Runs with rev-vdW-DF2 in VASP 6.6.1 were carried out on GeSnBi2Te5 (R3m) to find the biaxial strain in the (0001) plane that gives an in-plane stress of 1.4 GPa, within 0.2 GPa. The runs are limited to -2.4, -1.2, +1.2 and +2.4 %, and no other settings can be calculated.

A first run was made at +1.2 %, giving 0.7 GPa.
It is known that more stretching needs more tensile stress. As the current value is too low, +2.4 % is chosen for the next run, and a value of 1.4 GPa is obtained.
This agrees with the target of 1.4 GPa within the tolerance. The search is therefore completed, after two runs.